We want to know the biaxial strain in the (001) plane for which the minimum direct gap of SiO2 (C2) comes to 7.43 eV within 0.01 eV. Calculations with HSE06@PBE, carried out in GPAW 26.7.0, will tell us. The structures entering these calculations come from an earlier relaxation with PBEsol. Keep in mind that runs are available only at -1.5, 0, +1.5 and +3 %, so the answer has to be one of these values.

The first calculation, at 0 %, yields 7.49 eV. That is above the target, but one point is not enough to know in which direction to move. A second run at -1.5 % gives 7.52 eV.

A straight line through the last two runs reaches the target at about +3.0 %. The nearest available setting is +3 %, and it gives 7.35 eV. A linear estimate from the last two runs puts the target at roughly +0.9 %. The nearest setting available is +1.5 %, which gives 7.43 eV. The result is within the accepted tolerance, so we can stop.